This page records a search for the pressure that brings the minimum direct gap of GaN (wurtzite) to 2.933 eV (tolerance 0.020 eV), using r2SCAN in GPAW. The crystal structures were relaxed with PBEsol before these calculations. The only settings available for runs are 0, 4, 8 and 12 GPa.

I began with 0 GPa and got 2.524 eV. The next run uses 4 GPa and gives 2.674 eV. I chose it because the first run, made at the extreme setting, gave a result that was too low, so only settings on one side were left. From a linear estimate over the last two runs, the target should be near 10.9 GPa. The nearest setting I can use is 12 GPa: 2.941 eV. This lies within the tolerance, which ends the search after three runs.